### Density screening of crystals of space group I4/mcm against a target value

Among 12 crystals of space group I4/mcm, one is sought whose density equals 16.02 g/cm³ to within 0.20 g/cm³. Calculations with MACE-MPA-0 in MACE are made for a single candidate at a time.

Each candidate's mean atomic mass is known beforehand and is given in the table below.

| candidate | mean atomic mass (u) |
|---|---|
| RbInS2 | 66.10 |
| Ta2C | 124.64 |
| CoSn2 | 98.78 |
| KInS2 | 54.51 |
| MgZrO3 | 32.71 |
| AgAs2 | 85.90 |
| InSe | 96.90 |
| AlBiO3 | 56.79 |
| ZnIn2 | 98.34 |
| InTlSe2 | 119.29 |
| Ba5Si3 | 96.36 |
| CsInS2 | 77.96 |

Among crystals of space group I4/mcm, a higher mean atomic mass has mostly gone with a higher density in earlier results. This trend is used to choose which candidate to try. The search starts with CsInS2, which gives 4.04 g/cm³. Since the result is below the target, Ta2C is chosen next for its higher mean atomic mass of 124.64 u. Its result is 15.90 g/cm³. This meets the target of 16.02 g/cm³ to within tolerance, and the search among the crystals ends.